The search seeks, among 13 films with (010) faces, one with an electron affinity of 4.6 eV to within 0.1 eV, calculating each candidate in turn with HSE06@PBE in GPAW 26.7.0. Before these calculations, the structures were relaxed with PBEsol. Earlier calculations give the following band gaps for the candidates.

| candidate | crystal structure | film | band gap (eV) |
|---|---|---|---|
| GaIn2AsP2(010) | Imm2 | 18.4 Å | 1.472 |
| AlGaInAs3(010) | Imm2 | 4.1 Å | 2.059 |
| AlGaIn3P5(010) | Cm | 6.0 Å | 1.168 |
| ZnSiS3(010) | Cc | 11.1 Å | 2.789 |
| MgZn2O3(010) | Imm2 | 19.4 Å | 3.274 |
| Al3InAs4(010) | Cm | 4.1 Å | 2.453 |
| Nb2O5(010) | Pmmn | 19.3 Å | 3.026 |
| Mg3Cd2O5(010) | Immm | 8.9 Å | 3.104 |
| Ga3InAs2P2(010) | Cm | 6.0 Å | 0.935 |
| AlGaSe3(010) | Cm | 5.7 Å | 1.838 |
| PdPtSe4(010) | P2_1/c | 5.9 Å | 1.637 |
| ZrHfO4(010) | Pmmn | 7.2 Å | 5.444 |
| MgCd2Te3(010) | Imm2 | 20.6 Å | 2.237 |

Earlier results for films with (010) faces show that those with a larger band gap mostly have a smaller electron affinity, which guides the choice of candidates. The first calculation, of Al3InAs4(010), yields 3.4 eV. To raise the result, Ga3InAs2P2(010), with a smaller band gap of 0.935 eV, is calculated next: 4.6 eV. The search ends here, as this crystal fulfils the requirement.